Using PET-OMat-S in UPET, we searched for the pressure giving a density of 3.904 g/cm³ for Si11Sn (C222), to within 0.040 g/cm³. Only the settings 0, 3, 6 and 12 GPa were accessible to the calculations.

At 12 GPa, the first result was 3.986 g/cm³.

6 GPa came next and gave 3.805 g/cm³. It was chosen because the value had been too high and pressure raises the density. No setting met the tolerance. The target of 3.904 g/cm³ lay between the results for 6 GPa and 12 GPa, which are neighbouring settings, but neither was close enough. The closest was 12 GPa, at 3.986 g/cm³, and a straight line between the two results reached the target at about 9.3 GPa.